**Finding the share of Sr replaced by Pb that gives SrSe (rock salt) a set density**

The share of Sr replaced by Pb is sought at which the density of SrSe (rock salt) comes to 6.6 g/cm³ (tolerance 0.2 g/cm³). Method: PBEsol in Quantum ESPRESSO. Runs are possible only at 0, 25, 50, 75 and 100 %.

The first run, at 25 %, gives 5.5 g/cm³.

The value falls short of the target. A second run at 0 %, to find the direction, gives 4.7 g/cm³.

Drawing a straight line through the last two results gives roughly 59 %. The closest setting, 50 %, yields 6.5 g/cm³.

The target of 6.6 g/cm³ is met within the tolerance, and the search stops here.